Which of these 12 crystals of four elements reaches a bulk modulus of 80.23 GPa within 8.00 GPa? Running them in turn with PET-MAD-S 1.6 in UPET. Earlier calculations give the volume per atom of each candidate. They are listed below.

```
candidate	volume per atom (Å³)
K3Li3AsP (R3m)	27.4
TiNbAlC (P6_3mc)	14.1
NaAgBrCl (R3m)	23.6
Ga3In2AsN4 (P1)	14.8
Ga2TeSeS (Cc)	27.4
AlGaAsN (Pmm2)	16.1
Al3GaSb3As (Pm)	27.7
TaNb2V3N6 (P-6)	10.5
LaYCF (P3m1)	18.1
Ba2ZnWS6 (Fm-3m)	22.7
LaYMgOs (F-43m)	23.5
ZrHfTiN3 (P2_1/m)	11.1
```

Earlier results on crystals of four elements: as the volume per atom rises, the bulk modulus mostly falls. A larger volume per atom usually means a lower bulk modulus. This guides which candidate to try.

1. First candidate: AlGaAsN. Bulk modulus: 107.46 GPa.
2. Over target, so larger volume per atom next. Candidate LaYCF, volume per atom 18.1 Å³. Result: 75.20 GPa.

This is the crystal we were looking for. The search ends.